### Tuning the density of Sr2SnPbO6 (P4/mmm) through the pressure

Calculations with PBE in the unnamed code are used to find the pressure at which Sr2SnPbO6 (P4/mmm) has a density of 6.805 g/cm³, to within 0.020 g/cm³. The choice is limited to 0, 2, 4 and 6 GPa, because runs were possible only at these settings.

At 0 GPa, the first calculation gives 6.705 g/cm³.

Up to this point the value was too low. It is known that pressure raises the density, so the search moved to 2 GPa and obtained 6.812 g/cm³.

This meets the target within the tolerance, which ended the search.